Finding the biaxial strain in the (001) plane that gives a target band gap for Mg3Zn4CdO8 (Pm)

For Mg3Zn4CdO8 (Pm), I searched for the biaxial strain in the (001) plane that gives a band gap of 1.944 eV within 0.003 eV, using r2SCAN in VASP 6.6.1. Only -1.2, 0, +1.2 and +2.4 % can be run, and nothing in between.

The initial calculation at +1.2 % gives 1.877 eV.

That is too low, and one run does not show which direction helps, so I ran -1.2 % as well: 1.949 eV.

The target is bracketed by -1.2 % and +1.2 %. At 0 %, between the two, the result is 1.942 eV.

The target was 1.944 eV, and this result is within the tolerance, which ends the search.